Finding the pressure that gives SrHfO3 (cubic perovskite) a chosen volume per atom

What pressure gives SrHfO3 (cubic perovskite) a volume per atom of 13.7 Å³, within 0.1 Å³? PBE calculations in GPAW 26.7.0 provide the answer. Calculations are available only at 0, 2, 4 and 8 GPa.

A first run at 0 GPa yields 14.4 Å³. 2 GPa comes next and gives 14.2 Å³. It was chosen because the value so far is too high and pressure lowers the volume per atom. By a straight line through the last two points the target lies at about 7.0 GPa. The run at 8 GPa, nearest to it, gives 13.7 Å³. That lies close enough to the target of 13.7 Å³, and the search stops here.